# Finding the share of Se replaced by S that gives Al2TeSe (single layer) a chosen band gap

At which share of Se replaced by S does the band gap of Al2TeSe (single layer) come to 2.176 eV, within 0.030 eV? We determine this with LAK in VASP. Before these calculations, the crystal structures are relaxed with r2SCAN. Calculations are possible at 0, 33.3, 66.7 and 100 % and at no intermediate or further settings.

The search begins at 100 %, where the result is 1.725 eV.

A first result below the target at the outermost setting leaves only one direction open. The search therefore turns to 33.3 % and finds 2.074 eV.

A linear estimate from the last two runs places the target near 14 %. We run at 0 %, the closest setting available, and obtain 2.231 eV.

Neither 0 % nor 33.3 % gives a result within the tolerance, although the target of 2.176 eV lies between them and no setting exists in between. The nearest result belongs to 0 %, with 2.231 eV, and a straight line through both results meets the target at approximately 12 %.